Using PBEsol in the unnamed plane-wave code, we calculate the c-axis phonon-limited resistivity at 300 K of 17 crystals that contain ruthenium one by one until a value of 12.3 μΩ cm, within 0.8 μΩ cm, is found. For each candidate, the Drude plasma energy from earlier calculations is given in the table below.

| candidate | structure | Drude plasma energy (eV) |
|---|---|---|
| IrRu5 | R32 | 7.98 |
| Ti3Ru2W | P4/mmm | 5.80 |
| Al3Cu2Ru | P4/mmm | 5.51 |
| Ta3GaRu2 | P4/mmm | 4.21 |
| RhRu | R-3m | 9.32 |
| AgRhRu2 | P3m1 | 6.72 |
| PtRu5 | P-6m2 | 7.23 |
| NiCuRu | P3m1 | 6.06 |
| Nb2RuMo | P4/mmm | 4.39 |
| Ru3Mo | P-6m2 | 7.06 |
| TaAl2Ru3 | P4/mmm | 4.90 |
| CoRu2 | P-62m | 4.61 |
| AlGaRu2 | P4/mmm | 7.34 |
| RhRu | P-3m1 | 7.53 |
| IrRu | P-3m1 | 7.99 |
| RuSiGe | P4/nmm | 3.43 |
| Ti2RuMo | P4/mmm | 6.75 |

Earlier results for crystals that contain ruthenium show a tendency for the c-axis phonon-limited resistivity at 300 K to be lower when the Drude plasma energy is higher. This is used to guide the selection.

A first calculation for NiCuRu yields 15.6 μΩ cm.

This is too high, so a crystal with a higher Drude plasma energy comes next: AgRhRu2, whose Drude plasma energy is 6.72 eV. It gives 27.3 μΩ cm.

Contrary to the rule of thumb, AgRhRu2 takes the result further from the target. The Drude plasma energy evidently does not decide alone, and we continue. With the result above the target, we continue with IrRu, whose Drude plasma energy is higher at 7.99 eV. It gives 9.2 μΩ cm.

The last two results define a straight line that reaches the target at a Drude plasma energy of about 7.77 eV. The nearest candidate still available is IrRu5, with 7.98 eV, and its result is 6.1 μΩ cm.

The result for IrRu5 moved away from the target, against the rule of thumb, so the Drude plasma energy is not all that counts. The search continues. Since the result is too low, the next candidate should have a lower Drude plasma energy. We choose RhRu (P-3m1), with 7.53 eV, and obtain 11.6 μΩ cm.

With this result, the crystal sought has been found, after five runs in total.